Target: an effective electron mass of 0.15 mₑ, within 0.02 mₑ, among 12 crystals that contain nitrogen. Candidates are calculated one at a time with GLLB-SC in GPAW. The calculations use structures relaxed earlier with PBE.

The table below lists the minimum direct gap of every candidate, taken from earlier calculations.

\begin{tabular}{lr}
\hline
candidate & minimum direct gap (eV) \\
\hline
Al3InN4 (Pm) & 3.5 \\
Hf3Si3N8 (Pm) & 4.0 \\
NbNO (I4\_1md) & 3.0 \\
ScAl2N3 (Cm) & 5.9 \\
Ga5InN6 (R3) & 2.2 \\
Ga3InN4 (Cm) & 1.7 \\
CaCN2 (R-3m) & 7.4 \\
Sc2GaN3 (C2/m) & 2.6 \\
Hf3Ge3N8 (R3) & 2.4 \\
ScAl4BN6 (P3m1) & 5.0 \\
Al5GaN6 (P3m1) & 5.2 \\
Mg3Al2N4 (C2/c) & 4.8 \\
\hline
\end{tabular}

Earlier results for crystals that contain nitrogen show that those with a larger minimum direct gap mostly have a larger effective electron mass. This guides the choice of candidates.

The first candidate is Sc2GaN3, with an effective electron mass of 0.45 mₑ. Above target. Ga3InN4, whose minimum direct gap is smaller at 1.7 eV, gives 0.13 mₑ. With a target of 0.15 mₑ, this crystal meets the criterion, and no further crystals are needed.